For LaLuAl2O6 (I-42m), the pressure that gives a lattice parameter a of 5.2652 Å, within 0.0030 Å, is sought here with SevenNet-0 in SevenNet. Calculations can be carried out only at the following settings: 0, 1.5, 3 and 6 GPa.

The search starts at 0 GPa, which gives 5.2816 Å. Because pressure usually shortens the lattice parameters, a value that is too high indicates which side to search next. The choice is 1.5 GPa, giving 5.2657 Å. The search is complete, since this value is within the tolerance.